The task was to determine at which biaxial strain in the (001) plane Hf2WMoO10 (Pm) has a volume per atom of 13.65 Å³ to within 0.01 Å³. I answered it with MACE-MPA-0 runs in MACE. Calculations can be carried out at -0.5, 0, +0.5 and +1 % and at no other setting.

I began with a run at 0 %, which gave 13.49 Å³.

At this point the result is too low. I know that stretching a crystal usually gives it more volume, so the next setting to try is +1 %. It gave 13.65 Å³.

The result lies within the tolerance of the target, so no further runs are needed.